## Candidates among crystals that contain potassium with a prescribed band gap

Sought: a crystal among 11 crystals that contain potassium whose band gap is 12.3 eV, within 0.1 eV. The band gap is obtained with GLLB-SC in GPAW, for one candidate at a time. The geometries were taken from an earlier relaxation with PBE. The mean atomic mass of each candidate is already known and is listed below.

| candidate | structure | mean atomic mass (u) |
|---|---|---|
| KF | rock salt | 29.05 |
| K4BeAsP | R3m | 38.76 |
| K6ZnTe4 | P6_3mc | 73.67 |
| KYS2 | R-3m | 48.03 |
| K2AlAgCl6 | Fm-3m | 42.57 |
| K3Au3Sb2 | R-3m | 118.97 |
| K2PtC2 | P-3m1 | 59.46 |
| K2TaNbO6 | Pmm2 | 44.80 |
| KBiS2 | R-3m | 78.05 |
| K2SnBr6 | Fm-3m | 75.15 |
| K2TaNbO6 | P4mm | 44.80 |

For crystals that contain potassium, earlier results indicate that the band gap mostly falls as the mean atomic mass rises. Candidates were therefore chosen on this basis.

The calculation for the first candidate, KYS2, yields 4.6 eV.

Since the value is too low, a candidate with a lower mean atomic mass is chosen. KF (29.05 u) gives 12.3 eV.

The target of 12.3 eV is matched within the tolerance by this crystal, and the search was closed after two runs.